This example asks at which biaxial strain in the (100) plane the mean nearest-neighbour distance of SrHfAl2O6 (Imm2) equals 1.982 Å, to within 0.001 Å. We answer it by calculations in VASP with PBE. Calculations are available only at the following settings: 0, +1, +2 and +3 %.

The first run, at +1 %, gives 1.976 Å.

The value so far is too low. Since stretching a crystal usually moves its atoms apart, the next setting should lie on the side this indicates, so we try +3 %. It gives 1.987 Å.

A linear estimate from the last two runs puts the target at about +2.1 %. The nearest setting we can use is +2 %, and it gives 1.982 Å.

With this, the target of 1.982 Å is met within the tolerance, and the search is complete.